To find which of 10 crystals that contain platinum has a degree of spin polarisation near the Fermi level of 70.59 % within 2.00 %, I calculated the candidates one by one with PBEsol in Quantum ESPRESSO 7.5.

For reference, the candidates and their volume per atom, known from earlier calculations, are:

\begin{tabular}{lrr}
\hline
candidate & structure & volume per atom (Å³) \\
\hline
CoCuPt2 & R3m & 13.24 \\
Ni6PdPt & P4/mmm & 11.60 \\
Fe2CoPt2Ir3 & Pmm2 & 13.28 \\
Fe2NiPtB4 & Pm & 8.38 \\
ZnNiPt2 & P4/mmm & 13.30 \\
Co3PdPt3 & R3 & 13.22 \\
Fe2NiPt & Pmm2 & 12.18 \\
CoCuPt2 & I-4m2 & 13.13 \\
Fe2CoCu3Pt2 & Pmm2 & 12.31 \\
Co3PdPt2 & P4/mmm & 12.85 \\
\hline
\end{tabular}

I picked the next candidate using a trend seen in earlier results for crystals that contain platinum, where those with a larger volume per atom mostly have a lower degree of spin polarisation near the Fermi level. The first candidate is Fe2CoCu3Pt2, whose degree of spin polarisation near the Fermi level comes out as 62.20 %. Since the result falls short of the target, the next candidate has a smaller volume per atom. I took Ni6PdPt (11.60 Å³) and obtained 72.22 %. This crystal is therefore the one I was looking for.